Among crystals that contain nitrogen, one crystal with the wanted effective electron mass

Which of 10 crystals that contain nitrogen has an effective electron mass of 2.197 mₑ, within 0.020 mₑ? The effective electron mass is calculated with PBEsol in the unnamed code, one candidate at a time.

For each candidate, the band gap is already known from previous calculations:

| candidate | structure | band gap (eV) |
|---|---|---|
| Sc4GaN5 | Immm | 0.3 |
| ZrSiN2O | Cc | 3.4 |
| Mg2GeSnN4 | Pc | 1.8 |
| Hf2GeN4 | P-3m1 | 0.5 |
| Si4GeSnN8 | Pm | 2.7 |
| SiSn5N8 | Pm | 0.5 |
| Lu3Si5N9O | Pbcm | 2.7 |
| YAl2InN4 | P-42m | 1.3 |
| Hf3Ge3N8 | Pm | 1.7 |
| Ge5SnN8 | R-3m | 1.3 |

Among crystals that contain nitrogen, previous calculations indicate that a larger band gap usually goes with a larger effective electron mass. This trend informs which candidate to examine next.

1. The search starts with Si4GeSnN8, which gives 0.434 mₑ.
2. The result falls short of the target, and the search turns to a larger band gap. The choice is ZrSiN2O, at 3.4 eV, which yields 2.192 mₑ.

This crystal is therefore the one sought, and the search ends here.